To find which of 8 crystals that contain titanium reached a formation energy of -1.371 eV/atom, within 0.100 eV/atom, candidates were calculated singly with PBEsol in Quantum ESPRESSO 7.5. The known mean atomic mass of the candidates is shown in the following table.

```
candidate           mean atomic mass (u)
TiNbO4 (Cmmm)                         34
Sr2HfTiO6 (P4/mmm)                    50
Ti2InTlS6 (Pmm2)                      61
Hf2TiSi6 (C222)                       64
TiWSi2Ge2 (F222)                      72
TiNi2Cu (R3m)                         57
ZrTi2PbO6 (P4/mmm)                    49
Ti5SnN6 (C2/m)                        37
```

Earlier results for crystals that contain titanium showed that those with a higher mean atomic mass mostly had a higher formation energy, and this guided the choice.

The first candidate was Ti2InTlS6, with a formation energy of -0.763 eV/atom. Too high, and the search moved to a lower mean atomic mass, choosing TiNi2Cu (57 u), which gave 0.031 eV/atom. Contrary to the rule of thumb, TiNi2Cu took the value further from the target. The mean atomic mass alone did not decide the outcome, and the search continued. With the result too high, the next pick was Ti5SnN6, whose mean atomic mass was lower at 37 u. It gave -1.372 eV/atom. This crystal met the target, and the search ended there.